**Searching crystals of space group Pmmm that contain oxygen for a given Debye temperature**

Which of these 13 crystals of space group Pmmm that contain oxygen has a Debye temperature of 599.84 K? We accept anything within 9.00 K and check candidates one by one with MACE-MPA-0 calculations in MACE. Here is the mean nearest-neighbour distance for each candidate, known from earlier calculations:

```
candidate	mean nearest-neighbour distance (Å)
ZrHfGeSnO8	2.0283
GeSnO4	1.9748
Ba2ScCu3O7	2.0627
TaNb3O8	2.0227
TaNbO4	2.0169
HfGeSn2O8	2.0246
SiGe2SnO8	1.8868
BaSrCuO3	2.2013
ZrGeO4	1.9877
BaSrTiSnO6	2.1722
ZrHf3C3O	2.2859
HfSiGeSnO8	1.9406
Hf3WO8	2.1871
```

We can use a trend from earlier results: among crystals of space group Pmmm that contain oxygen, when the mean nearest-neighbour distance goes up, the Debye temperature mostly goes down. So when the Debye temperature should be lower, we pick a candidate whose mean nearest-neighbour distance is larger.

Our first choice is ZrHfGeSnO8, and we get 526.81 K. With the value below the target, HfSiGeSnO8 is tried next for its smaller mean nearest-neighbour distance of 1.9406 Å. The result is 593.90 K. This result is close enough to 599.84 K, which makes it the crystal we were after.